### A target substitution energy among silicon-doped crystals that contain arsenic

Target: a substitution energy of 0.99 eV, within 0.06 eV, among 10 silicon-doped crystals that contain arsenic. Candidates are computed in turn with PET-MAD-S 1.6 in UPET.

Each candidate's change in volume per atom, taken from earlier calculations:

<table>
<tr><th>candidate</th><th>crystal structure</th><th>defect</th><th>change in volume (%)</th></tr>
<tr><td>SnAs</td><td>rock salt</td><td>Si-doped, cell of 32 atoms</td><td>-0.5</td></tr>
<tr><td>ZnSnAs2</td><td>I-42d</td><td>Si-doped, cell of 32 atoms</td><td>-2.0</td></tr>
<tr><td>Al2Ga3As2P3</td><td>R3m</td><td>Si-doped, cell of 30 atoms</td><td>-0.5</td></tr>
<tr><td>Ag3AsO4</td><td>P-43n</td><td>Si-doped, cell of 32 atoms</td><td>-2.3</td></tr>
<tr><td>GaAs</td><td>NiAs type</td><td>Si-doped, cell of 36 atoms</td><td>-0.5</td></tr>
<tr><td>AlGa10InAs2P10</td><td>P1</td><td>Si-doped, cell of 24 atoms</td><td>0.9</td></tr>
<tr><td>Mg2AsCl</td><td>P3m1</td><td>Si-doped, −1.2% biaxial strain in the (0001) plane, cell of 36 atoms</td><td>0.6</td></tr>
<tr><td>CuAsS</td><td>Pnma</td><td>Si-doped, cell of 24 atoms</td><td>-1.0</td></tr>
<tr><td>AlGa3SbAs3</td><td>Pmm2</td><td>Si-doped, cell of 32 atoms</td><td>-0.2</td></tr>
<tr><td>Li2Ga2InAs</td><td>P3m1</td><td>Si-doped, cell of 36 atoms</td><td>0.1</td></tr>
</table>

Since a larger change in volume per atom has mostly meant a higher substitution energy for silicon-doped crystals that contain arsenic in earlier results, the next candidate is picked by its change in volume per atom.

The search starts with Si-doped Ag3AsO4, which gives -3.82 eV.

To go up, the next choice is Si-doped Mg2AsCl, whose change in volume per atom of 0.6 % is larger. It gives 2.65 eV.

A straight line through the two latest results reaches the target at a change in volume per atom of about -0.1 %. Next is Si-doped AlGa3SbAs3, the closest left at -0.2 %, giving 1.39 eV.

To come down, the next choice is Si-doped SnAs, whose change in volume per atom of -0.5 % is smaller. It gives 0.97 eV.

That matches the target of 0.99 eV, so this is the crystal sought, found after four runs.